**Thickness of a film with (010) faces and the mean nearest-neighbour distance of Ta3CN2 (Amm2)**

The thickness of a film with (010) faces required for Ta3CN2 (Amm2) to have a mean nearest-neighbour distance of 2.0462 Å, within a tolerance of 0.0020 Å, is found through a series of PBEsol calculations in VASP. Calculations are available only at the settings 4.6, 9.2, 13.7 and 18.3 Å.

The first run, at 13.7 Å, gives 2.0587 Å.

To learn which way to move from a value above the target, a second calculation is carried out at 18.3 Å. It gives 2.0653 Å.

The last step moved in the wrong direction, so the next run is made on the other side, at 9.2 Å. It gives 2.0473 Å.

This satisfies the tolerance, which concludes the search.